## Target effective electron mass among crystals that contain germanium

This page records a search among 16 crystals that contain germanium for an effective electron mass of 0.50 mₑ, with a tolerance of 0.02 mₑ. Each candidate is calculated in turn with r2SCAN in GPAW. We already have the band gaps of all the candidates from earlier work:

| candidate | structure | band gap (eV) |
|---|---|---|
| GeS2O6 | P2_1/c | 3.826 |
| ZnGeO2 | Cmmm | 0.747 |
| CsGeIBr2 | P4/mmm | 0.541 |
| SiGe3O8 | C2 | 4.545 |
| Si4Ge5Sn | Cm | 0.513 |
| MgZrCdGeO6 | R3 | 3.742 |
| K2GeSnCl6 | Pm | 3.385 |
| ZrGeSn2Se4S4 | C2 | 1.722 |
| SiGeSn2O8 | Imm2 | 2.514 |
| Rb8SiGeO8 | P1 | 3.038 |
| Cu2GeTeS2 | Imm2 | 0.324 |
| In2Ge2O7 | C2/m | 2.706 |
| GeSe2 | I-42d | 1.976 |
| Si3GeO8 | Fmm2 | 5.559 |
| CsGeI2Br | Pmmm | 1.757 |
| Zn4SiGeSn2N8 | P1 | 1.681 |

Among crystals that contain germanium, a larger band gap has mostly gone with a larger effective electron mass in earlier results. We use this to choose the next candidate. We start with SiGeSn2O8, which gives 0.27 mₑ. The result is too low. Choosing a larger band gap, we take MgZrCdGeO6, whose band gap is 3.742 eV, and get 0.38 mₑ. From a straight line through the last two results, the band gap we want is about 5.082 eV. The nearest remaining candidate is Si3GeO8 (5.559 eV), giving 0.62 mₑ. The last two results, taken on a straight line, reach the target at a band gap of approximately 4.651 eV. The candidate closest to this value is SiGe3O8 (4.545 eV), for which the result is 0.50 mₑ. This crystal is the one sought, which ends the search after four runs.